### Screening crystals that contain gallium for a prescribed band gap

Among 8 crystals that contain gallium, one is to be found whose band gap equals 2.66 eV within a tolerance of 0.10 eV. The candidates are calculated one after another, with PBEsol in VASP. The following values of the mean nearest-neighbour distance are available from earlier calculations.

```
candidate     structure  mean nearest-neighbour distance (Å)
GaPbBiTe4         I-4m2                               2.9117
Al9Ga2InN12        P31m                               1.9078
AlGa3Sb4           Amm2                               2.6496
AlGa2InP4         P-42m                               2.3898
Mg2GaCuTe4        I-42m                               2.6372
Al6GaInN8            Pm                               1.9063
Ga3In2As5          Imm2                               2.4839
Al5Ga3Sb4As4         Pm                               2.5234
```

The selection is guided by earlier results for crystals that contain gallium, in which a larger mean nearest-neighbour distance mostly accompanies a smaller band gap.

The search is begun with AlGa2InP4, for which 1.37 eV is obtained.

As the result is too low, Al9Ga2InN12 is taken next, its mean nearest-neighbour distance of 1.9078 Å being smaller. The calculation gives 2.67 eV.

The crystal sought has thus been found, after two runs.